**Looking through films with (100) faces for the required electron affinity**

My aim is a crystal among 13 films with (100) faces with an electron affinity of 2.713 eV, give or take 0.100 eV. I run PBEsol calculations in Quantum ESPRESSO 7.5 for one candidate after another.

Before choosing, I collected the band gap of each candidate from earlier calculations, as shown in the following table.

| candidate | crystal structure | film | band gap (eV) |
|---|---|---|---|
| ZrTiO4(100) | C2/m | 15.2 Å | 1.96 |
| Ga2AsP(100) | P-4m2 | 9.8 Å | 0.70 |
| Zn3Se2S(100) | Cmc2_1 | 5.9 Å | 2.49 |
| AlBN2(100) | Pmn2_1 | 9.9 Å | 2.90 |
| NaSbO3(100) | Pnma | 5.5 Å | 1.26 |
| AlIn4SbP4(100) | I-4 | 14.0 Å | 0.87 |
| KHF2(100) | I4/mcm | 8.4 Å | 6.84 |
| Na2LiH3S3(100) | – | 11 Å, Li at the surface | 3.02 |
| MgZnO2(100) | Pmn2_1 | 4.9 Å | 2.26 |
| Ga2In3P5(100) | C2 | 9.0 Å | 1.04 |
| MgZn4O5(100) | I-4 | 14.4 Å | 1.12 |
| NbGaO4(100) | I-4m2 | 5.7 Å | 1.96 |
| BaPbO3(100) | I4/mcm | 9.0 Å | 0.43 |

Earlier results for films with (100) faces indicate that the electron affinity tends to be smaller when the band gap is larger, so I chose candidates with this in mind. The first candidate is Ga2AsP(100), with an electron affinity of 4.348 eV. The value is above the target. I therefore chose Na2LiH3S3(100), with its larger band gap of 3.02 eV, and got 2.700 eV. With this result, I have found the crystal I was looking for, after two runs.